Here's a search for the biaxial strain in the (0001) plane at which LiTa2AgO6 (R3) has a density of 8.089 g/cm³ (tolerance 0.010 g/cm³). All runs are MACE-MPA-0, done in MACE 0.3.16. Only -3, -2, -1 and 0 % are available as settings for the runs, so intermediate values can't be checked directly.

I started at -3 % and got 8.282 g/cm³. The value so far is too high. Since stretching a crystal usually lowers its density, the next setting to try is -1 %, which gave 8.084 g/cm³. This one is inside the tolerance, which ends the search.